# Choice of biaxial strain in the (001) plane for a target density of Li2AlNiO4 (C2/m)

Runs with PBEsol in Quantum ESPRESSO determine at which biaxial strain in the (001) plane the density of Li2AlNiO4 (C2/m) comes to 4.20 g/cm³, within 0.01 g/cm³. Calculations are available only at -1.5, -0.75, 0, +0.75 and +1.5 %.

A first run at 0 % gives 4.16 g/cm³. The result so far is too low. The search continues on the side indicated by the fact that stretching a crystal usually lowers its density, with -1.5 % giving 4.25 g/cm³.

A linear estimate from the last two runs gives about -0.67 %. The closest setting available is -0.75 %, which yields 4.20 g/cm³. With the target of 4.20 g/cm³ met within tolerance, no further run is needed. The search took three runs.